Screening of point defects in crystals that contain sulfur by change in volume per atom

The task is to find which of 11 point defects in crystals that contain sulfur has a change in volume per atom of 1.79 %, within 0.09 %. The change in volume per atom is calculated for one candidate at a time with PET-OMat-S+D3(BJ) in UPET 0.3.1. Earlier calculations provide the distance to the site's neighbours for every candidate, as given in the following table.

```json
[
  {"candidate": "W2SeS3", "crystal structure": "P3m1", "defect": "Ta-doped, cell of 24 atoms", "mean distance to neighbours (Å)": 2.4925},
  {"candidate": "In8Te2Se3S3", "crystal structure": "P3m1", "defect": "12.5% Pb", "mean distance to neighbours (Å)": 2.9000},
  {"candidate": "AlAgS2", "crystal structure": "P3m1", "defect": "12.5% P", "mean distance to neighbours (Å)": 2.4760},
  {"candidate": "Hf2Si2SeS", "crystal structure": "P4mm", "defect": "Cl-doped, cell of 24 atoms", "mean distance to neighbours (Å)": 2.7061},
  {"candidate": "W4TeSe4S3", "crystal structure": "P3m1", "defect": "As-doped, cell of 36 atoms", "mean distance to neighbours (Å)": 2.5629},
  {"candidate": "ZnAg2SnS4", "crystal structure": "I-42m", "defect": "Te-doped, cell of 32 atoms", "mean distance to neighbours (Å)": 2.7273},
  {"candidate": "Mo2SeS3", "crystal structure": "P3m1", "defect": "Bi-doped, cell of 24 atoms", "mean distance to neighbours (Å)": 2.8724},
  {"candidate": "Mo4TeSe5S2", "crystal structure": "P3m1", "defect": "6.67% Cl", "mean distance to neighbours (Å)": 2.5067},
  {"candidate": "W3MoS8", "crystal structure": "Pmm2", "defect": "6.25% P", "mean distance to neighbours (Å)": 2.4447},
  {"candidate": "Hf3SeS5", "crystal structure": "P3m1", "defect": "Te-doped, cell of 36 atoms", "mean distance to neighbours (Å)": 2.8579},
  {"candidate": "Sn2Se3S", "crystal structure": "P2/m", "defect": "Cl-doped, cell of 24 atoms", "mean distance to neighbours (Å)": 2.8110}
]
```

Among point defects in crystals that contain sulfur, a larger distance to the site's neighbours has in earlier results mostly gone with a larger change in volume per atom, and the selection is made accordingly. First, Mo4TeSe5S2 with 6.67% Cl was calculated, giving 0.07 %. As the value is too low, the search moved to a larger distance to the site's neighbours, choosing Cl-doped Sn2Se3S (2.8110 Å). The calculation gave -0.58 %. For Cl-doped Sn2Se3S, the result moved in the wrong direction. This shows that the distance to the site's neighbours is not all that matters. The search continues with the remaining candidates. As the value is too low, the search moved to a larger distance to the site's neighbours, choosing In8Te2Se3S3 with 12.5% Pb (2.9000 Å). The calculation gave 1.81 %. In8Te2Se3S3 with 12.5% Pb meets the target of 1.79 %, with 1.81 %. The search took three runs.